I wanted to know at which biaxial strain in the (010) plane the volume per atom of Zn3PbTe2Se2 (Cm) would come to 28.7 Å³, within 0.1 Å³. This was worked out with PBE+D3 calculations in SIESTA 5.4.2. We were able to run the calculations at -2.4, -1.2, 0, +1.2 and +2.4 % and at no other settings.

The search began at 0 %, with a result of 29.1 Å³. At this point the value was too high. From physics, stretching a crystal usually gives it more volume. Following this, -2.4 % was run next and gave 28.4 Å³. From a straight line through the two most recent runs, the target lay at about -1.4 %. The next run was made at -1.2 %, the nearest available setting, and gave 28.7 Å³. As this was close enough to 28.7 Å³, the search was finished.